We search 9 crystals that contain vanadium for a net spin moment per atom of 0.368 μB, within 0.020 μB, calculating one candidate at a time with rSCAN in VASP 6.6.1. PBEsol supplies the relaxed structures on which these calculations rest. We already know the density of states near the Fermi level of each candidate from previous calculations. The values are as follows.

<table>
<tr><th>candidate</th><th>structure</th><th>DOS within 0.2 eV of the Fermi level (states/eV per atom)</th></tr>
<tr><td>VCo2Sn</td><td>Heusler</td><td>0.81</td></tr>
<tr><td>Zr2VRu3Si3</td><td>Amm2</td><td>0.49</td></tr>
<tr><td>VSiSnC</td><td>P3m1</td><td>0.34</td></tr>
<tr><td>VPb2BiO6</td><td>P4/mmm</td><td>0.06</td></tr>
<tr><td>VPtSi</td><td>P6_3/mmc</td><td>0.59</td></tr>
<tr><td>VW2N3</td><td>Immm</td><td>0.50</td></tr>
<tr><td>VWN2</td><td>P3m1</td><td>0.57</td></tr>
<tr><td>VSnS4</td><td>Cmmm</td><td>0.29</td></tr>
<tr><td>Zr2HfVN4</td><td>Pmm2</td><td>0.34</td></tr>
</table>

The choice follows a trend seen in earlier results for crystals that contain vanadium. Those with a higher density of states near the Fermi level mostly have a larger net spin moment per atom.

We start with VCo2Sn, whose net spin moment per atom comes out at 0.750 μB. The value is too high. Next comes VW2N3, whose density of states near the Fermi level of 0.50 states/eV per atom is lower, and it gives 0.354 μB. That value matches the target, 0.368 μB, and the search ends after two runs.